One of 13 crystals that contain boron is to be found whose Young's modulus is 289.88 GPa, to within 7.00 GPa. PET-OMat-S calculations in UPET treat one candidate at a time.

Table: formation energy for each candidate, from earlier calculations.

| candidate | formation energy (eV/atom) |
|---|---|
| TbCoAgB2 (I-4m2) | -0.063 |
| CoNi2B3 (Amm2) | -0.267 |
| DyLuIr6B4 (P6/mmm) | -0.687 |
| CoPd3B4 (Pm) | -0.052 |
| AlB3As2P2 (R3m) | -0.100 |
| In5BN6 (P31m) | -0.011 |
| Ti2SnB (P6_3/mmc) | -0.515 |
| B4AsPN2 (R3m) | -0.078 |
| Fe2CoPdB4 (Pm) | -0.217 |
| Sc3Al3In5BN12 (P31m) | -0.717 |
| LaLuIr6B4 (P6/mmm) | -0.658 |
| Ta3VB4 (Pm) | -0.788 |
| AlBSbAs (Pmm2) | 0.161 |

The choice uses a trend from earlier results for crystals that contain boron: where the formation energy is higher, the Young's modulus is mostly lower.

Starting with AlBSbAs, the calculation gives 106.21 GPa. The result is below the target. A lower formation energy is needed, so CoNi2B3 (-0.267 eV/atom) comes next and gives 302.45 GPa. By a straight line through the last two points, the target lies near a formation energy of -0.240 eV/atom. Fe2CoPdB4, with -0.217 eV/atom, comes closest and gives 288.90 GPa. This crystal meets the target 289.88 GPa, and the search ends.